For SiO2 (rutile), the biaxial strain in the (001) plane that gives a lattice thermal conductivity at 300 K of 41 W/(m K), within 3 W/(m K), is sought with PET-OMat-S calculations in UPET 0.3.1. The search is limited to runs at -3, -1.5, 0, +1.5 and +3 %.

At -1.5 %, the result is 83 W/(m K). One run cannot tell which way lowers the value. A run at -3 % gives 98 W/(m K). A straight line through the last two runs reaches the target at about +2.7 %. The nearest available setting, +3 %, gives 35 W/(m K). One side of the target is at -1.5 %, the other at +3 %. The run at +1.5 %, between them, gives 49 W/(m K). No setting meets the target of 41 W/(m K). It lies between the results of the neighbouring settings +1.5 % and +3 %, but neither is within tolerance. The closest is +3 %, at 35 W/(m K). A straight line between the two results reaches the target at about +2.4 %.